Matching a required formation energy within crystals that contain aluminium

Candidates are taken from 13 crystals that contain aluminium and calculated one by one with VASP 6.6.1 at the PBEsol level, until one has a formation energy within 0.0800 eV/atom of -0.4724 eV/atom. The mean nearest-neighbour distance of each candidate is known from earlier calculations:

```
candidate          mean nearest-neighbour distance (Å)
YSc2AlN4 (R-3m)                                   2.22
AlNiCu (I4mm)                                     2.45
Al5GaAs4P2 (Cm)                                   2.40
Al2Ga2AsP3 (Pm)                                   2.37
KAlGeO4 (P31c)                                    1.92
MgAl2O4 (Imma)                                    1.85
Al4PN3 (P3m1)                                     1.95
Ga3AlAs4 (P3m1)                                   2.45
Al3Ni2Cu (Pm)                                     2.45
Al2AsN (P-4m2)                                    2.08
AlGa7As8 (P-4m2)                                  2.45
Al6Co5Rh (P4/mmm)                                 2.46
Al2CoIr (I4/mmm)                                  2.53
```

Trend used for selection, valid for crystals that contain aluminium: a larger mean nearest-neighbour distance usually goes with a higher formation energy, according to earlier results. First calculated: Al3Ni2Cu, with a formation energy of -0.2633 eV/atom. This is too high, so a crystal with a smaller mean nearest-neighbour distance is next: Al2Ga2AsP3, with 2.37 Å. It gives -0.4529 eV/atom. This is the crystal being searched for, and the search ends.